This memo tracks a search through 8 crystals that contain magnesium for a minimum direct gap of 1.107 eV, within 0.100 eV. Each candidate is run separately with PBE in Quantum ESPRESSO. Here is the volume per atom of each candidate, taken from earlier calculations:

\begin{tabular}{lrr}
\hline
candidate & structure & volume per atom (Å³) \\
\hline
Mg2Zn3SeS4 & R3m & 21.945 \\
Mg2Si & antifluorite & 21.442 \\
MgZnCd2Se4 & I-4 & 27.379 \\
Mg3Cd3Se5S & P3m1 & 27.740 \\
Mg2SiO4 & spinel & 9.670 \\
MgHgS2 & P3m1 & 25.002 \\
Mg2SiGeN4 & Pc & 11.451 \\
BaMgSe2O7 & Ama2 & 13.660 \\
\hline
\end{tabular}

Among crystals that contain magnesium, those with a larger volume per atom mostly have a smaller minimum direct gap, judging by earlier results. That shapes which candidate we try.

Our first run is on Mg2Zn3SeS4, which gives 1.758 eV.

That is too high, so we move to a crystal with a larger volume per atom: MgZnCd2Se4, at 27.379 Å³. It gives 1.099 eV.

This crystal fits the requirement, which wraps up the search after two runs.